Tuning the lattice parameter c of ZnHgSe2 (P3m1) through the share of Se replaced by Te

The lattice parameter c of ZnHgSe2 (P3m1) should come to 7.00 Å, within 0.02 Å. The question is which share of Se replaced by Te achieves this, and PET-MAD-S 1.6 calculations in UPET 0.3.1 settle it. The calculations could be run only at 0, 16.7, 66.7, 83.3 and 100 %.

We start at 66.7 %. The result is 7.24 Å. The result lies above the target. A second run, at 16.7 %, is needed to find the direction. It yields 7.00 Å. This result is close enough to the target of 7.00 Å. The search is over after two runs.